The aim is to find the biaxial strain in its plane at which the minimum direct gap of InSe (single layer) reaches 2.679 eV, within 0.010 eV. Calculations with HSE06@PBE in GPAW are used to answer this. All structures had first been relaxed using LDA, and these calculations start from the relaxed geometries. Calculations are available only at the settings 0, +1, +2 and +3 %.

At 0 %, the first calculation yields 2.873 eV. First run: extreme setting, value too high. Only the settings on one side remain, so +2 % comes next. Result: 2.682 eV. That result is within the tolerance, and the search is complete after two runs.